This memo tracks a search: for LuScSi2O7 (C2), what pressure brings the volume per atom to 11.865 Å³ within 0.030 Å³? Each run uses PBEsol in GPAW. For this study, runs are limited to 0, 2, 4 and 8 GPa, with nothing in between.

The first run, at 0 GPa, gives 12.018 Å³.
So far the result is too high. We know that pressure lowers the volume per atom, so that points to 2 GPa as the next setting. It gives 11.864 Å³.
That is inside the tolerance, so the search stops here after two runs.